The question is which biaxial strain in the (100) plane brings the minimum direct gap of MgGeO3 (Cmcm) to 2.79 eV within 0.01 eV. It is answered by runs with LDA in GPAW. All calculations start from structures relaxed with r2SCAN. The available settings are limited to -1, -0.5, 0, +0.5 and +1 %.

The first run is at 0 % and gives 2.85 eV. The value is too high. A single run gives no direction, so the next try is at +1 %. The result is 2.72 eV. Joined by a straight line, the last two runs reach the target at about +0.46 %. So the next run is at +0.5 %, the nearest setting available. It gives 2.79 eV. This lies within the tolerance. The search ends after three runs.